Which of 11 crystals that contain strontium has a band gap of 2.275 eV, within 0.100 eV? To answer this, the band gap is calculated for one candidate at a time with PBE in CP2K. Each candidate's formation energy, from earlier calculations, appears in the table below.

```
candidate     structure  formation energy (eV/atom)
SrSi2         CdI2 type                       -0.32
Ba2SrZrSn2O9       P3m1                       -2.48
BaSrTa2O6         Fm-3m                       -2.93
SrCaTi2O6         I-42m                       -3.14
SrAl2Ga2           Imm2                       -0.33
SrCaHf2O6          Pmm2                       -3.37
BaSrMg4Bi4        P-3m1                       -0.59
Sr2ZrHfO6          Pmna                       -3.37
Sr4P3             I-43d                       -1.04
SrCaH4           Pmn2_1                       -0.55
SrPd2Sb2         I4/mmm                       -0.64
```

Earlier results for crystals that contain strontium show that those with a higher formation energy mostly have a smaller band gap, and this guides the choice. First in line is SrPd2Sb2. Its calculated band gap is 0.000 eV. Because the last result is too low, Ba2SrZrSn2O9 is chosen next for its lower formation energy, -2.48 eV/atom. It yields 2.330 eV. The result matches the target of 2.275 eV within the tolerance, so this is the crystal that was looked for.